Tuning the density of states near the Fermi level of ZrTiW2Si4 (Pmm2) by pressure

Goal: a density of states near the Fermi level of 0.324 states/eV per atom for ZrTiW2Si4 (Pmm2), within 0.004 states/eV per atom, by choice of pressure. The runs are done with r2SCAN in VASP 6.6.1. The calculations can be set up for the following settings and no others: 0, 4, 8 and 16 GPa.

The first run, at 8 GPa, gives 0.353 states/eV per atom.

Since the value is too high and the direction is unknown, we try 16 GPa. This gives 0.326 states/eV per atom. This meets the target of 0.324 states/eV per atom within the tolerance, and the search stops.